Search over biaxial strain in the (0001) plane for the mean nearest-neighbour distance of Cd3TeSeS (P3m1)

Task: find the biaxial strain in the (0001) plane at which the mean nearest-neighbour distance of Cd3TeSeS (P3m1) reaches 2.643 Å, within 0.002 Å. Calculations with PBEsol in CP2K. Runs are available only at -1.5, 0, +1.5 and +3 %.

Initial setting 0 %, result 2.632 Å.

Because stretching a crystal usually moves its atoms apart, a value that is too low calls for a step toward +1.5 %. Run at +1.5 %: 2.643 Å. +1.5 % gives 2.643 Å, which meets the target of 2.643 Å. Two runs in total.